### Finding a crystal with a chosen transverse speed of sound among crystals of 5 elements

The question here is which of 11 crystals of 5 elements has a transverse speed of sound of 1.60 km/s, within 0.06 km/s. We calculate the transverse speed of sound for one candidate at a time, using PET-OMat-S in UPET 0.3.1. For each candidate, the mean nearest-neighbour distance from earlier calculations is listed here.

```
candidate       structure  mean nearest-neighbour distance (Å)
Zn3Ga3Sb2AsS3          Cm                                 2.44
GaInCd4Ag2Se8        Amm2                                 2.60
Ga3In3SbAsP4           Pm                                 2.49
Mg3ZnTe2SeS            Pm                                 2.56
Hf2Sn2TeSe4S3          P1                                 2.48
YScAlGaN4              Pm                                 1.99
Mg4Hg2Te4SeS           C2                                 2.69
NiCu2Ag2PdSn2          Pm                                 2.70
ZnCd2HgSe2S2           Pm                                 2.53
Al5Ga2InAs6P2          Pm                                 2.45
Al2Ga3In4BSb10         C2                                 2.65
```

In crystals of 5 elements, as earlier results show, the transverse speed of sound mostly decreases as the mean nearest-neighbour distance becomes larger. This served as our guide in the search.

First we calculate ZnCd2HgSe2S2 and obtain 1.80 km/s.

Too high, so we move to a larger mean nearest-neighbour distance. The candidate GaInCd4Ag2Se8 has 2.60 Å and gives 1.70 km/s.

To bring the value down, we take Al2Ga3In4BSb10, which has a larger mean nearest-neighbour distance (2.65 Å). This gives 2.15 km/s.

With Al2Ga3In4BSb10 the value went the wrong way, contrary to the rule of thumb. This shows that the mean nearest-neighbour distance alone does not decide the result, and the search goes on. To bring the value down, we take NiCu2Ag2PdSn2, which has a larger mean nearest-neighbour distance (2.70 Å). This gives 1.64 km/s.

That matches the target of 1.60 km/s, and the search stops after four runs.